At what strain along [001] under uniaxial stress does the mean nearest-neighbour distance of ZrHf3O8 (Pmm2) reach 2.059 Å, within 0.001 Å? We answer this with LDA calculations in VASP. The settings open to us are limited to -1, -0.5, 0, +0.5 and +1 %.

We started at 0 %, which gives 2.055 Å. The value lies below the target, so a second point at +0.5 % was calculated to fix the direction. It gives 2.053 Å.

From the last two runs, a linear estimate gives roughly -1.00 %. The run at -1 %, the closest available, yields 2.059 Å. This is close enough to 2.059 Å, and the search ends after three runs.